The study seeks the biaxial strain in the (111) plane at which InP (zinc blende) has a mean nearest-neighbour distance of 2.5645 Å, within 0.0007 Å. We run WC in SIESTA to find it. Runs are available at -0.75, 0, +0.75 and +1.5 % and at no other setting.

A first calculation at -0.75 % gives 2.5514 Å. It is known that stretching a crystal usually moves its atoms apart. As the present result is too low, the search continues with 0 % and finds 2.5624 Å. The last step goes the right way but not far enough, so we continue to +0.75 %. It gives 2.5646 Å. This is within the tolerance, so the search ends. Between the runs, the value would reach exactly 2.5645 Å at about +0.716 %.